Finding a target entropy at 298 K among crystals of two elements

Among 11 crystals of two elements, one with an entropy at 298 K of 27.44 J/(K·mol of atoms), within 0.60 J/(K·mol of atoms), is sought. Calculations use PET-OMAD-S in UPET 0.3.1, for one candidate at a time. Earlier calculations give the volume per atom of each candidate. The table lists these values.

\begin{tabular}{lrr}
\hline
candidate & structure & volume per atom (Å³) \\
\hline
SiGe & Pmma & 21.237 \\
Li3Ga2 & R-3m & 14.670 \\
CaGe2 & CdI2 type & 22.470 \\
Si2Sn & P3m1 & 24.433 \\
TaP & WC type & 15.452 \\
VSi2 & P6\_222 & 12.447 \\
SrCl2 & fluorite & 27.466 \\
LiI & wurtzite & 31.769 \\
VW & Fd-3m & 14.393 \\
SrZn5 & P6/mmm & 17.773 \\
BaF2 & fluorite & 19.451 \\
\hline
\end{tabular}

The choice follows a trend seen in earlier results for crystals of two elements. Those with a larger volume per atom mostly have a higher entropy at 298 K.

SrZn5 is calculated first. It gives 40.06 J/(K·mol of atoms). The result is too high. We turn to a smaller volume per atom and choose VSi2 (12.447 Å³). It yields 18.80 J/(K·mol of atoms). A straight line through the last two results puts the target at a volume per atom of about 14.611 Å³. Of the crystals left, Li3Ga2 comes nearest, with 14.670 Å³. It gives 27.61 J/(K·mol of atoms). This crystal meets the target of 27.44 J/(K·mol of atoms). No more candidates need testing.